### Finding a crystal with a chosen maximum zone-centre phonon frequency without LO shift among crystals that contain zinc

I want to find, among 11 crystals that contain zinc, one with a maximum zone-centre phonon frequency without LO shift of 2702 cm⁻¹, within 20 cm⁻¹. I compute the candidates one after another with MACE-MPA-0 in MACE 0.3.16. For every candidate I already have the mean atomic mass:

```
candidate     structure  mean atomic mass (u)
Zn3CdSiSnO8         R3m                 41.67
Zn2GaPN4            I-4                 35.94
MgZn6O7            Imm2                 37.76
Zn5Cd2O7            R3m                 47.41
ZnSiH2O4             Pm                 19.93
ZnGeBi2O6            R3                 65.20
Zn5FeO6              Cm                 39.89
ZnIrAs2             R3m                101.86
Ca3ZnO4           P-6m2                 31.20
Zn2HgTe3     I2_12_12_1                119.02
MgZn3Se4             Cm                 67.04
```

I guide the choice by a trend seen in earlier results for crystals that contain zinc: those with a higher mean atomic mass mostly have a lower maximum zone-centre phonon frequency without LO shift.

Run 1: Zn5FeO6, with a maximum zone-centre phonon frequency without LO shift of 493 cm⁻¹. The value is below the target. I move to ZnSiH2O4, whose mean atomic mass is lower (19.93 u), and obtain 2713 cm⁻¹. That matches the target of 2702 cm⁻¹ within the tolerance, and I stop after two runs.